Which of 8 crystals of two elements has a maximum zone-centre phonon frequency without LO shift of 866 cm⁻¹, within 30 cm⁻¹? We calculate the maximum zone-centre phonon frequency without LO shift for one candidate at a time, with r2SCAN in VASP. Known volume per atom of the candidates, from earlier calculations:

| candidate | volume per atom (Å³) |
|---|---|
| CoSi2 (fluorite) | 12.50 |
| TaRu (CsCl type) | 15.75 |
| ScAu (CsCl type) | 19.42 |
| In2Si (antifluorite) | 25.19 |
| TiH (P4_2/mmc) | 9.93 |
| ThO2 (fluorite) | 14.65 |
| SiC (R-3m) | 10.94 |
| HfMo (CsCl type) | 18.07 |

Earlier results show that for crystals of two elements the volume per atom and the maximum zone-centre phonon frequency without LO shift mostly move in opposite directions: a larger volume per atom, a lower maximum zone-centre phonon frequency without LO shift. The choice follows this rule.

HfMo comes first and gives 179 cm⁻¹.

This is too low, so next is a crystal with a smaller volume per atom: SiC, with 10.94 Å³. It gives 878 cm⁻¹.

The target of 866 cm⁻¹ is met, and the search ends with this crystal.